Here is the search for a formation energy of −2.0736 eV/atom, within 0.1000 eV/atom, among 12 crystals of four elements. Each candidate was calculated in turn with PBEsol in VASP 6.6.1. Each candidate's mean atomic mass was known in advance:

```
candidate	structure	mean atomic mass (u)
TiVMoN3	Imm2	39.46
MgCdSnO3	P3m1	50.57
Mg2ZnCdTe4	Cm	92.10
Ta2CuAgO6	R32	62.93
InAg2BSe4	I-4	82.16
HfTi2NbO8	C2/m	41.26
Ba3Ta2SnO9	P-3m1	69.11
CaNbVO6	Cm	31.10
Nb3MoCN2	I4mm	59.24
HfSiSn2O8	R3m	47.67
MnCu2PbS4	I-42m	64.68
Zr2HfMoN4	Cm	64.11
```

Earlier results for crystals of four elements show that those with a higher mean atomic mass mostly have a higher formation energy as well, so I used that to guide the choice.

The first candidate was Zr2HfMoN4, and its formation energy came out as −1.3195 eV/atom. Since the result was too high, I moved to a crystal with a lower mean atomic mass, MgCdSnO3 (50.57 u), and got −1.5183 eV/atom. To bring the value down, I chose HfTi2NbO8, with a lower mean atomic mass of 41.26 u, and it gave −3.1290 eV/atom. Drawing a straight line through the last two points suggests a mean atomic mass of roughly 47.36 u. The closest remaining candidate is HfSiSn2O8, at 47.67 u, which gave −2.1468 eV/atom. That matches the target of −2.0736 eV/atom, so the search among the crystals ended here after four runs.